One of 14 crystals of four elements is wanted with a volume per atom of 10.62 Å³, within 0.70 Å³. Candidates are calculated one at a time with SevenNet-l3i5, using SevenNet. The table below lists the mean atomic mass of each candidate, which is already known.

```
candidate	structure	mean atomic mass (u)
YScAl2N4	P2/m	30
Cd3TeSeS	Imm2	96
Gd4Lu3ScO12	P-1	70
In4PClO4	C2/m	59
Mg2Hg2SeS3	P3m1	78
Sn6TeSe2S3	P4/mmm	91
Ga2In3Sb3As2	R3m	100
AlGaIn2As4	Pm	78
Pb4TeSe2S	P2_1/m	143
Cs2TlBiI6	Fm-3m	144
CeLuMgGe2	Cmmm	97
PbSbAsO6	P312	56
Ca4Zr4S11O	P1	45
Sr3HfNb2O9	P-3m1	51
```

For crystals of four elements, previous calculations show that those with a higher mean atomic mass usually also have a larger volume per atom, and the search makes use of this trend.

To start with, Gd4Lu3ScO12 is calculated and gives 13.63 Å³. Being too high, the result points towards a lower mean atomic mass, so In4PClO4 is tried next. Its mean atomic mass is 59 u, and it yields 18.38 Å³. The result for In4PClO4 does not follow the rule of thumb and ends up further from the target. Clearly the mean atomic mass is not everything, and the search proceeds. Since the value is above the target, the search moves to a crystal with a lower mean atomic mass, namely YScAl2N4 (30 u), which gives 10.78 Å³. That is within the tolerance, so this crystal is the one the search was looking for, found after three runs.